This search fixes the strain along [100] under uniaxial stress for which KNa2Cl3 (Immm) reaches a mean nearest-neighbour distance of 2.8314 Å, give or take 0.0010 Å. Calculations: PBEsol, GPAW 26.7.0. The setup allows runs at 0, +1, +2 and +3 % and at no other settings.

We start at +3 % and get 2.8345 Å. So far the value is too high, and stretching a crystal usually moves its atoms apart. This points to +2 % as the next setting. It gives 2.8275 Å. Neither +2 % nor +3 % gives a result within the tolerance of the target value, although 2.8314 Å lies between them and the two settings are neighbours. +3 % is closer, at 2.8345 Å. Drawing a straight line between the two results, the target falls at about +2.6 %.